# Density of HfTi3Si4 (Pm) as a function of biaxial strain in the (001) plane

Calculations with SevenNet-0 in SevenNet 0.13.0 determine the biaxial strain in the (001) plane at which the density of HfTi3Si4 (Pm) comes to 5.71 g/cm³, within 0.01 g/cm³. The available settings are limited to -2, -1, 0, +1 and +2 %.

The run at 0 % comes first and gives 5.79 g/cm³. So far the value was too high. The next setting, +2 %, lies on the side indicated by the fact that stretching a crystal usually lowers its density. Its result was 5.71 g/cm³. This lies within the tolerance of the target, so the search ends.